Which biaxial strain in the (001) plane gives AlGa2InO6 (Cm) a strain normal to the plane of 0.920 % within 0.090 %? Runs with MACE-MPA-0 in MACE answer this. Calculations can be run at -1.6, -0.8, +0.8 and +1.6 % and at no other settings.

Starting at -0.8 %, the result is 0.476 %. Current value: too low. Because a crystal that is stretched in a plane usually gets thinner across it, the search moves to -1.6 % and obtains 0.983 %. That matches 0.920 % within tolerance, and the search stops here, after two runs. Interpolating between runs gives about -1.501 % for exactly 0.920 %.